Finding the pressure that gives Ta2O5 (Cmmm) a chosen volume per atom

We want the pressure that brings the volume per atom of Ta2O5 (Cmmm) to 13.48 Å³, to within 0.02 Å³. Calculations with PBEsol in VASP are used to find it. Calculations are available only at the following settings: 0, 1.5, 3, 4.5 and 6 GPa.

We start at 1.5 GPa and obtain 13.73 Å³.

The current value is too high. Since pressure lowers the volume per atom, the next setting has to lie on the side that corrects this, which is 4.5 GPa. It gives 13.56 Å³.

Drawing a straight line through the last two results, we expect the target near 5.9 GPa. We run the closest available setting, 6 GPa, and get 13.48 Å³.

This meets the target within the tolerance, and the search is complete after three runs.